# Search over biaxial strain in the (010) plane for the maximum atomic spin moment of Fe4Co3Ni (Pmm2)

Goal: find the biaxial strain in the (010) plane at which the maximum atomic spin moment of Fe4Co3Ni (Pmm2) reaches 2.46 μB, within 0.01 μB. Calculated with PBEsol in GPAW. Settings are limited to -1, 0, +1 and +2 %. Other values cannot be run.

First calculation at +1 % gives 2.53 μB.

Too high. One run does not show which way to go. Second run at +2 %: 2.55 μB.

Wrong direction. Next: 0 %, on the other side. It gives 2.51 μB.

Right direction, not far enough. Next: -1 %. It gives 2.46 μB.

Close enough to 2.46 μB. Search done after four runs.